At which pressure does the longitudinal speed of sound of Sc (hcp) come to 6.129 km/s, within 0.020 km/s? I answered this with PBEsol calculations in Quantum ESPRESSO. The available settings are 0, 2, 4 and 6 GPa. No runs are possible between or beyond these values.

The search began at 0 GPa, with a result of 5.720 km/s. The first run, made at the limit of the available settings, produced a value that was too low. All remaining candidates therefore lay on one side of it, and of these I took 2 GPa, which gave 5.875 km/s.

Drawing a straight line through the last two results, I expected the target near 5.3 GPa. The closest setting I could use was 6 GPa, which gave 6.120 km/s. Since this lies within the tolerance, no further runs were needed. The search took three runs in total.